Target longitudinal speed of sound among crystals of space group C2/m

Among 13 crystals of space group C2/m, one with a longitudinal speed of sound of 5.71 km/s ± 0.10 km/s is to be found. PET-OMat-S calculations in UPET 0.3.1 are made for one candidate at a time.

For each candidate, the mean atomic mass is known beforehand. These values are listed here.

```
candidate   mean atomic mass (u)
Al5Co2Ir3                  82.94
ZnCuS2                     48.26
TaNbRe2                   161.57
CuAu4                     170.29
NiPd                       82.56
SnPb5Se3S3                123.98
Ta6C5                     104.16
Zr3CN2                     52.28
NiCu4                      62.58
Ti2Ta3C5                   69.86
Ge4Sn3Se7                  85.67
Al3Rh2Ir                   79.83
Zr5SnN6                    54.91
```

Earlier results for crystals of space group C2/m show that those with a higher mean atomic mass mostly have a lower longitudinal speed of sound. This was used to guide the choice of candidates.

For Zr3CN2, the first candidate, a longitudinal speed of sound of 7.89 km/s is calculated. The value lies above the target, and a candidate with a higher mean atomic mass is taken: Ta6C5 (104.16 u), which gives 5.71 km/s. The target of 5.71 km/s is met within the tolerance, so this crystal is the one that was looked for.